### Target substitution energy: a search across point defects in crystals that contain indium

Among 9 point defects in crystals that contain indium, I searched for one whose substitution energy equals 4.12 eV to within 0.20 eV, using SevenNet-0+D3(BJ) calculations in SevenNet, one candidate at a time.

Earlier calculations provide the change in volume per atom for each candidate, as listed in the following table.

```
candidate   crystal structure                      defect  change in volume (%)
AlGaIn2P4                P3m1  Zn-doped, cell of 32 atoms                  0.01
ScAl2InO6               P-3m1  Ge-doped, cell of 30 atoms                  1.58
YSc5In2N8                 R3m  Si-doped, cell of 48 atoms                  4.47
GaInAs2                  Amm2  Zn-doped, cell of 32 atoms                 −0.05
ScAlInN3                 P3m1   C-doped, cell of 48 atoms                  0.94
GaIn3TeSe3               P3m1   S-doped, cell of 32 atoms                 −0.88
In3As2P                  Pmm2   S-doped, cell of 24 atoms                  0.40
Sc2GaInN4              P2_1/m  Pb-doped, cell of 32 atoms                  3.47
InGaZnO4                  R3m   P-doped, cell of 28 atoms                  4.60
```

In earlier results for point defects in crystals that contain indium, the ones whose change in volume per atom is larger mostly have a substitution energy that is higher. This trend, which I apply only within point defects in crystals that contain indium, guided the choice.

Starting with S-doped In3As2P, I obtain −0.64 eV. To raise the result, I turned to P-doped InGaZnO4, which has a larger change in volume per atom of 4.60 %. Its result is 5.50 eV. From a linear estimate based on the last two results, the target corresponds to a change in volume per atom near 3.66 %. The closest remaining candidate is Pb-doped Sc2GaInN4, with 3.47 %. Its result is 3.01 eV. Linearly, the last two results suggest a change in volume per atom of roughly 3.97 %. The nearest remaining candidate, Si-doped YSc5In2N8 (4.47 %), gives 4.16 eV. With this result, the crystal meets the target value 4.12 eV, and no further candidates were needed.